# Setting the minimum optical phonon frequency of La2O3 (P-3m1) by biaxial strain in the (11-20) plane

Target: a minimum optical phonon frequency of 106.1 cm⁻¹ for La2O3 (P-3m1), within 0.4 cm⁻¹. Setting: biaxial strain in the (11-20) plane. Method: PBEsol in the unnamed plane-wave code. The available settings are limited to -4.5, -3, -1.5 and 0 %.

The first run, at -3 %, gives 109.6 cm⁻¹. This is too high, and the right direction is not yet known. At -4.5 %, the second run gives 112.2 cm⁻¹.

A linear estimate from the last two runs points to about -1.0 %. The closest setting we can use is -1.5 %, and it gives 106.3 cm⁻¹. This is close enough to 106.1 cm⁻¹, and the search ends.